The search asks which of 16 crystals of space group C2/m that contain sulfur has a volume per atom of 22.160 Å³, within 0.500 Å³. The volume per atom is calculated with MACE-MPA-0 in MACE 0.3.16, one candidate at a time. For every candidate, the mean atomic mass is known in advance and is listed in the following table.

```
candidate    mean atomic mass (u)
BaSc2ZrS4                    55.8
Sr2TaAlS6                    57.6
Cd4TeSeS2                    90.0
K2LaLuS4                     65.0
Li2ScBiS4                    49.5
La2AlGaS6                    56.7
MgZn2Cd2S5                   54.0
Rb2LaLuS4                    76.6
Li2TaVGa2S8                  45.8
Na2LaLuS4                    61.0
Cs2LaLuS4                    88.5
CsAg3S2                      86.8
LuAlS3                       59.6
Mg3ZnS4                      33.3
V2NiS4                       41.3
SnPb4Te4S                   149.0
```

The choice of candidates followed a trend seen in earlier results for crystals of space group C2/m that contain sulfur, where a higher mean atomic mass mostly comes with a larger volume per atom.

Calculating Cs2LaLuS4 first yields a volume per atom of 30.476 Å³. The result is too high. A crystal with a lower mean atomic mass is chosen next, namely V2NiS4, with 41.3 u, and the calculation gives 14.834 Å³. A linear estimate from the last two results suggests a mean atomic mass of about 63.4 u. Among the crystals not yet calculated, K2LaLuS4 is the closest, at 65.0 u, and its result is 27.227 Å³. From a straight line through the previous two points, the target should correspond to a mean atomic mass of about 55.3 u. The candidate nearest to this is BaSc2ZrS4, with 55.8 u, which gives 22.302 Å³. That result matches the target of 22.160 Å³, so this crystal is the one that was sought.